# Pressure required for a given lattice parameter c in Au3Sn (P-6m2)

Target: lattice parameter c of Au3Sn (P-6m2) equal to 9.494 Å, within 0.009 Å. The pressure needed is found from AM05 calculations in SIESTA. The available settings are limited to 0, 2.5, 5, 7.5 and 10 GPa.

The first run is made at 0 GPa. Result: 9.592 Å. Result so far: too high. It is known that pressure usually shortens the lattice parameters. Accordingly, 5 GPa was run next and gave 9.493 Å. This is within the tolerance, and the search ends.